Locating a target band gap within sheets that contain zirconium

Objective: identify which of 8 sheets that contain zirconium has a band gap of 0.9 eV, within 0.1 eV. The band gap is calculated for one candidate at a time with PBEsol in GPAW. For each candidate, the mean nearest-neighbour distance from earlier calculations is as follows.

| candidate | mean nearest-neighbour distance (Å) |
|---|---|
| ZrPtTeSe3 | 2.568 |
| ZrHfS6 | 2.334 |
| ZrS3 | 2.338 |
| ZrSnTe2Se2 | 2.735 |
| ZrHfTe2S2 | 2.648 |
| Zr3HfSe6S2 | 2.612 |
| ZrTi3Se8 | 2.555 |
| ZrSn3S8 | 2.555 |

The choice is guided by earlier results for sheets that contain zirconium: in these, the band gap is mostly smaller where the mean nearest-neighbour distance is larger.

For ZrHfTe2S2, the first crystal calculated, the band gap comes out as 0.0 eV.

The value is too low. ZrS3, with its smaller mean nearest-neighbour distance of 2.338 Å, is calculated next and yields 1.0 eV.

The search is complete: the crystal sought has been identified after two runs.